## How to pick, from crystals of space group C2/c, a crystal with a given formation energy

Our question is which of 8 crystals of space group C2/c has a formation energy of −0.60 eV/atom, allowing a tolerance of 0.06 eV/atom. We calculate the formation energy with PBE+D3(BJ) in GPAW 26.7.0, one candidate after another. Before we start, it helps to look at what earlier calculations tell us. The following table gives the mean nearest-neighbour distance for each candidate.

| candidate | mean nearest-neighbour distance (Å) |
|---|---|
| SnCl4 | 2.41 |
| ZnWO4 | 1.85 |
| TiCl4 | 2.26 |
| ZrCl4 | 2.39 |
| TaPtSe4 | 2.51 |
| TiIrBr6 | 2.50 |
| PtSnSe4 | 2.55 |
| HfCl4 | 2.39 |

For crystals of space group C2/c, earlier results suggest that a larger mean nearest-neighbour distance usually goes together with a higher formation energy. This gives us a useful hint about which candidate to try next. Our first choice is SnCl4. Its formation energy turns out to be −1.05 eV/atom. This is too low, so we next try a crystal with a larger mean nearest-neighbour distance: PtSnSe4, whose mean nearest-neighbour distance is 2.55 Å. It gives −0.39 eV/atom. Estimate by straight line: mean nearest-neighbour distance ≈ 2.51 Å. Next TaPtSe4 (2.51 Å): −0.49 eV/atom. Since the result is too high, the next candidate should have a smaller mean nearest-neighbour distance. TiIrBr6, at 2.50 Å, gives −0.96 eV/atom. At this point the search has come to an end without a match. Judging from the results so far and the rule that guided the search, the crystal we are looking for should have a mean nearest-neighbour distance between 2.50 Å and 2.51 Å. However, none of the candidates we have not yet tried falls in that range, so there is nothing left to test. The closest result we obtained was that of TaPtSe4, at −0.49 eV/atom, after four runs in total.